Calculations with PBEsol in GPAW 26.7.0 were used to find the pressure giving Cs2LiInI6 (P4/mmm) a lattice parameter a of 5.757 Å, within 0.010 Å. Runs were possible only at the following settings: 0, 0.5, 1 and 2 GPa.

The first run, at 1 GPa, gave 5.803 Å. The next setting, 2 GPa, was chosen on the side indicated by the fact that pressure usually shortens the lattice parameters, as the value so far was too high. It gave 5.730 Å. The search ended without a match. The settings 1 GPa and 2 GPa are neighbours, and their results bracketed 5.757 Å, yet both fell outside the tolerance. The nearest was 2 GPa, at 5.730 Å. Linear interpolation between them placed the target at about 1.63 GPa.